Goal: find the strain along [0001] under uniaxial stress at which the uniaxial stress of PtSn2SeS5 (P3m1) reaches −0.27 GPa, within 0.03 GPa. Calculations with PBE+D3(BJ) in GPAW 26.7.0. The grid of settings is fixed at -1, -0.5, +0.5 and +1 %, so every run has to use one of these.

Run 1: +1 %, result 0.26 GPa. Current result: too high. Because more stretching needs more tensile stress, +0.5 % is the setting to try next. The run gives 0.13 GPa. Drawing a line through the last two results gives about −1.04 %. At −1 % the result is −0.28 GPa. Close enough to the target of −0.27 GPa. Search finished.

The table below lists every run from this entry in order of execution.

\begin{tabular}{lr}
\hline
strain (\%) & uniaxial stress (GPa) \\
\hline
1 & 0.26 \\
0.5 & 0.13 \\
-1 & -0.28 \\
\hline
\end{tabular}